To find the biaxial strain in the (001) plane at which Al2Pt (I4/mmm) has a volume per atom of 14.69 Å³ (within 0.04 Å³), I ran a series of r2SCAN calculations with the unnamed code. We can run the calculation at -3, -2, -1 and 0 % and at no other setting.

The first run, at 0 %, gives 14.99 Å³.

The value so far is too high, and since stretching a crystal usually gives it more volume, the next setting to try is -2 %, which gives 14.56 Å³.

Drawing a straight line through the two most recent points puts the target near -1.4 %, so the next run is at -1 %, the closest setting available, and it yields 14.77 Å³.

The search ends without a match. Between -2 % and -1 %, two adjacent settings, the result passes through 14.69 Å³, but neither falls within the tolerance. The nearer of the two is -1 %, giving 14.77 Å³, and a linear estimate places the target near -1.4 %.

Here is the full list of runs, in the same order as I went through them above.

```
strain (%)  volume per atom (Å³)
0                          14.99
-2                         14.56
-1                         14.77
```